## Finding a crystal with a specified volume per atom among crystals of space group Cmmm

The question is which of 11 crystals of space group Cmmm has a volume per atom of 135.014 Å³, within 0.400 Å³. The volume per atom is calculated for one candidate at a time with PBE in the unnamed plane-wave code. For each candidate, the mean atomic mass is already available:

| candidate | mean atomic mass (u) |
|---|---|
| Al5GaN6 | 24 |
| GeN | 43 |
| CsBe6C3 | 22 |
| HfN | 96 |
| B3As2 | 36 |
| ZnCdSe4S2 | 70 |
| LiTaO2 | 55 |
| Si5P | 29 |
| Ge2F3 | 40 |
| Cs | 133 |
| Ti2Al3Ru | 46 |

For crystals of space group Cmmm, earlier results show that a higher mean atomic mass mostly goes with a larger volume per atom. This was used to guide the choice.

1. The first candidate is Si5P, for which a volume per atom of 17.896 Å³ is obtained.
2. To bring the result up, Cs was tried, having a higher mean atomic mass of 133 u. It gives 135.201 Å³.

The result lies within tolerance, so this is the crystal being searched for.